The task is to find, among 13 crystals that contain aluminium, a crystal whose minimum direct gap lies within 0.10 eV of 1.56 eV. Candidates are calculated one after the other with HSE06 in VASP 6.6.1. Structural relaxation had been done earlier, with rev-vdW-DF2.

The mean atomic mass of each candidate is already known and is listed below.

\begin{tabular}{lr}
\hline
candidate & mean atomic mass (u) \\
\hline
AlB2N3 (P6\_3/mcm) & 15.10 \\
Al3B5N8 (Pm) & 15.44 \\
AlBN2 (P3m1) & 16.45 \\
AlB5P2N4 (P3m1) & 16.58 \\
Al2PCl (P3m1) & 30.10 \\
Al3B3PN5 (P3m1) & 17.87 \\
AlSiS (R-3m) & 29.04 \\
AlBN2 (Pmma) & 16.45 \\
AlBN2 (C2/m) & 16.45 \\
AlN (P6\_3/mmc) & 20.49 \\
Al3B5N8 (Pmm2) & 15.44 \\
AlGaB2N4 (Pmm2) & 21.79 \\
AlBN2 (Cmm2) & 16.45 \\
\hline
\end{tabular}

Since earlier results for crystals that contain aluminium show that those with a higher mean atomic mass mostly have a smaller minimum direct gap, the mean atomic mass of each candidate offered a guide to where its minimum direct gap would lie.

The first result is that of AlBN2 (Pmma): 4.04 eV. This is too high, so a crystal with a higher mean atomic mass is next: AlSiS, whose mean atomic mass is 29.04 u. It gives 2.19 eV. The result lies above the target. The next candidate therefore has a higher mean atomic mass: Al2PCl, at 30.10 u, which gives 1.52 eV. This matches the target of 1.56 eV, so the search stops with this crystal.